# AlN (zinc blende): finding the thickness of a film with (110) faces that gives a target electron affinity

The aim is to find the thickness of a film with (110) faces at which the electron affinity of AlN (zinc blende) reaches 2.927 eV, within 0.030 eV. Calculations with LAK in VASP are used to answer this. The crystal structures used here had been relaxed beforehand with r2SCAN. Runs can be performed at 4.7, 6.2, 7.8 and 9.3 Å, and at no settings in between.

At 9.3 Å, the first calculation gives a value of 2.703 eV.
The opening run sat at one end of the available settings, and the value it produced was too low. The remaining candidates all lie on one side, so 6.2 Å comes next. Its result is 2.927 eV.
The value is close enough to the target, and the search ends after two runs.